For PbO2 (rutile), the share of Pb replaced by Hf is sought at which the maximum zone-centre vibration frequency equals 608 cm⁻¹ within 9 cm⁻¹. The search uses PBEsol as implemented in the unnamed code. Calculations can be run only at the following settings: 0, 25, 50, 75 and 100 %.

The search begins at 50 %, where the value is 730 cm⁻¹.

This is above the target, and a single run does not show which way to move, so a second run is made at 75 %. It gives 754 cm⁻¹.

The last step went the wrong way, so the next run is at 25 %, on the other side. It gives 681 cm⁻¹.

Continuing in the same direction, since the last step did not go far enough, a run at 0 % gives 613 cm⁻¹.

The target is reached to within tolerance, and the search ends.